The question here is which biaxial strain in the (001) plane sets the volume per atom of GaP (zinc blende) to 20.677 Å³, within 0.060 Å³, and we answer it with PET-MAD-S 1.6 calculations in UPET 0.3.1. Only the settings -1.5, 0, +1.5 and +3 % are open to calculation.

Our first run uses 0 % and returns 20.217 Å³. So far the result is too low, and stretching a crystal usually gives it more volume. The search therefore continues with +1.5 % and obtains 20.540 Å³. This moves toward the target without reaching it, so the next run lies further on, at +3 %. It gives 20.858 Å³. Since +1.5 % and +3 % are adjacent settings whose results lie on either side of 20.677 Å³, and neither lies within the tolerance, the search stops here. It reports +1.5 % as the closest, with 20.540 Å³, and estimates from a straight line that the target corresponds to about +2.1 %.